## Mean nearest-neighbour distance of LaH2F (P6/mmm) as a function of strain along [11-20] under uniaxial stress

Task: find the strain along [11-20] under uniaxial stress at which LaH2F (P6/mmm) has a mean nearest-neighbour distance of 2.3102 Å (tolerance 0.0020 Å). Method: SevenNet-l3i5+D3(BJ), in SevenNet. Given: calculations can be carried out at -3, -2, -1 and 0 % and at no intermediate or further setting.

At 0 %, the first run gives 2.3315 Å. Result so far: too high. Known relation: stretching a crystal usually moves its atoms apart. Next setting accordingly: −1 %. Value: 2.3212 Å. Estimate (straight line, last two runs): −2.1 %. Available setting closest to it: −2 %, with 2.3094 Å. This is close enough to the target, and the search ends here after three runs.